This part of the data set asks which of 9 crystals of space group I-42m has a density of states near the Fermi level of 0.64 states/eV per atom, within 0.01 states/eV per atom. The density of states near the Fermi level is calculated for one candidate at a time with PBE in the unnamed plane-wave code.

Previous calculations provide the mean nearest-neighbour distance of each candidate. They are summarised in the table below.

| candidate | mean nearest-neighbour distance (Å) |
|---|---|
| SrRu2PbO6 | 2.120 |
| SrCaRu2O6 | 2.095 |
| SrNb2PbO6 | 2.180 |
| Cu3SbSe4 | 2.451 |
| BaSrRu2O6 | 2.141 |
| FeCu2GeS4 | 2.300 |
| AlFe6PN2 | 1.986 |
| AlFe6AsN2 | 2.000 |
| NiPb3P4 | 2.387 |

Among crystals of space group I-42m, earlier results suggest that the density of states near the Fermi level mostly falls as the mean nearest-neighbour distance rises. The search uses this to choose the next candidate.

The search begins with NiPb3P4, which gives 0.29 states/eV per atom.

The last result is too low, so a crystal with a smaller mean nearest-neighbour distance is next: AlFe6PN2, whose mean nearest-neighbour distance is 1.986 Å. It gives 0.64 states/eV per atom.

This crystal meets the target of 0.64 states/eV per atom, which ends the search.